Thickness of a hydrogen-capped film with (110) faces as a route to a target electron affinity in SiGe2Sn (I-42d)

Task: find the thickness of a hydrogen-capped film with (110) faces that gives SiGe2Sn (I-42d) an electron affinity of 3.391 eV, within 0.030 eV. The answer comes from PBEsol calculations done in VASP 6.6.1. The available settings are 4.1, 6.2, 8.2 and 10.3 Å, and no others can be run.

The first run, at 8.2 Å, gives 3.474 eV.

The value is too high. With only one run the direction is unknown, so the next run is at 6.2 Å. It gives 3.405 eV. This is within the tolerance. The search is complete.